Setting the mean nearest-neighbour distance of CuAg3I4 (P-43m): a search over biaxial strain in the (110) plane

CuAg3I4 (P-43m): the biaxial strain in the (110) plane is sought at which the mean nearest-neighbour distance equals 2.7359 Å within 0.0010 Å. Runs use PBE in VASP. The available settings are limited to 0, +0.8, +1.6 and +2.4 %.

The search begins at 0 %, with a result of 2.7299 Å.

The last result was too low. Given that stretching a crystal usually moves its atoms apart, +0.8 % is chosen next. It yields 2.7359 Å.

The result lies within tolerance. Total: two runs.